At what biaxial strain in the (001) plane does the density of K2Se (antifluorite) come to 2.34 g/cm³, within 0.01 g/cm³? Calculations with PBEsol in Quantum ESPRESSO answer this. The available settings are limited to -1.6, -0.8, 0, +0.8 and +1.6 %.

We start at 0 % and get 2.39 g/cm³.

Our current value is too high, and stretching a crystal usually lowers its density. The search therefore moves to +0.8 %, which gives 2.37 g/cm³.

Drawing a straight line through the last two results, we expect the target near +2.00 %. We take the closest available setting, +1.6 %, and get 2.34 g/cm³.

The result is close enough to the target, so we are done after three runs.